The band gap of crystals that contain hydrogen and the choice of a candidate

One at a time, candidates from 11 crystals that contain hydrogen are calculated with PBE in GPAW until one shows a band gap of 1.35 eV, within 0.20 eV. Before these calculations, the structures were relaxed with PBEsol. For all candidates, the mean atomic mass is known beforehand. It is listed below.

| candidate | structure | mean atomic mass (u) |
|---|---|---|
| NaH | rock salt | 12.0 |
| Li2HClO | Pnma | 13.3 |
| YH2F | P6/mmm | 27.5 |
| NaCaSiHO4 | P2_1 | 19.5 |
| YH3 | Fm-3m | 23.0 |
| KNaH2O2 | Pm | 16.0 |
| YAlAg2H8 | I-4 | 28.3 |
| LuYH6O6 | P-6 | 26.1 |
| KPH2SO3 | Cm | 19.0 |
| Ca2AsH | P4/mmm | 39.0 |
| NbBiH2O6 | R-3 | 40.0 |

Among crystals that contain hydrogen, a higher mean atomic mass has mostly gone together with a smaller band gap in earlier results, and the choice of candidates follows this trend.

The calculation for the first candidate, KPH2SO3, yields 4.76 eV. The value exceeds the target, so the search moves to a higher mean atomic mass, taking Ca2AsH (39.0 u). Its result is 0.00 eV. The value falls short of the target, so the search moves to a lower mean atomic mass, taking YAlAg2H8 (28.3 u). Its result is 0.62 eV. The result is too low. The next candidate therefore has a lower mean atomic mass: LuYH6O6, at 26.1 u, which gives 3.95 eV. A straight line through the last two results puts the target at a mean atomic mass of about 27.8 u. Among the crystals left, YH2F comes nearest, with 27.5 u, and it gives 1.29 eV. This crystal meets the target, and the search ends after five runs.